For SrF2 (fluorite) we ask which biaxial strain in the (001) plane gives a volume per atom of 16.155 Å³ within 0.020 Å³. The answer comes from a series of PBE+D3(BJ) calculations carried out in Quantum ESPRESSO. Keep in mind that runs are possible only at -2.4, -1.6, -0.8 and 0 %.

We start at 0 % and obtain 16.333 Å³.

So far the result is too high. We know that stretching a crystal usually gives it more volume, and this tells us which side to move to. The next setting is -0.8 %, and it gives 16.165 Å³. This is close enough to 16.155 Å³, so the search is complete after two runs.